Runs with PET-MAD-S 1.6 in UPET determine the biaxial strain in the (100) plane at which TaO2F (P4_2/mmc) has a mean nearest-neighbour distance of 1.926 Å, within 0.002 Å. Only the settings -2.4, -1.6, -0.8 and 0 % are available for this search.

The first run, at 0 %, gives 1.949 Å. So far the result is too high, and stretching a crystal usually moves its atoms apart. The next run therefore uses -1.6 % and yields 1.926 Å. This lies within the tolerance, so the search stops here.